Search over biaxial strain in the (0001) plane for a chosen maximum atomic spin moment of LaFe2BiO6 (R32)

At which biaxial strain in the (0001) plane does the maximum atomic spin moment of LaFe2BiO6 (R32) come to 2.55 μB, within 0.01 μB? This was answered with PBEsol calculations in VASP 6.6.1. Runs were possible only at -2.4, -1.6, -0.8 and 0 %.

The search started at -2.4 %, which gave 2.47 μB. Since the opening run sat at the edge of the available settings and came out too low, only one direction was left to search. -1.6 % followed and returned 2.55 μB. The tolerance was met at this point, and the search for 2.55 μB was complete.